### Finding the biaxial strain in the (111) plane that gives Cs3Rb (Fm-3m) a chosen volume per atom

For Cs3Rb (Fm-3m), the task is to find the biaxial strain in the (111) plane at which the volume per atom equals 103.070 Å³ to within 0.300 Å³. The runs below are PBEsol calculations done in ABINIT 10.8.3. The set of allowed settings is limited to -2, -1, 0, +1 and +2 %.

We start at 0 %. This gives 101.618 Å³. To correct a value that is too low, we use the fact that stretching a crystal usually gives it more volume. This leads to +2 %, and the run gives 104.963 Å³. A linear estimate from the last two runs puts the target near +0.9 %. The nearest setting we can use is +1 %. It gives 103.233 Å³. Since this is close enough to 103.070 Å³, the search is complete.

The following table shows each of the runs described above, in chronological order.

| strain (%) | volume per atom (Å³) |
|---|---|
| 0 | 101.618 |
| 2 | 104.963 |
| 1 | 103.233 |